Using PBE in the unnamed code, we calculate the volume per atom of 13 crystals that contain cadmium one by one until one reaches 19.69 Å³ within 0.70 Å³.

Known mean atomic masses of the candidates:

| candidate | structure | mean atomic mass (u) |
|---|---|---|
| Ga2Cd3O | P4/mmm | 82.11 |
| Mg3CdSe4 | I-42m | 62.65 |
| ZnCd2SeS2 | Imm2 | 72.22 |
| MgCd2S3 | P-3m1 | 57.55 |
| Cd3Cl2 | R-3c | 81.63 |
| Na4CdIr | F-43m | 66.10 |
| CdTe5 | P6/mmm | 125.07 |
| CdS | P6/mmm | 72.23 |
| CdHg3Se4 | P-4m2 | 128.76 |
| CdHg2Te3 | I4/mmm | 149.40 |
| Mg2CdO3 | C2/m | 34.84 |
| Cd4Te3O | I-42m | 106.05 |
| CdMo | P4/mmm | 104.18 |

Earlier results for crystals that contain cadmium show that those with a higher mean atomic mass mostly have a larger volume per atom. This guides the choice.

The first candidate is Ga2Cd3O, with a volume per atom of 35.39 Å³.

The result is above the target, so the next candidate has a lower mean atomic mass. MgCd2S3, at 57.55 u, gives 19.82 Å³.

This crystal is therefore the one looked for. Search complete after two runs.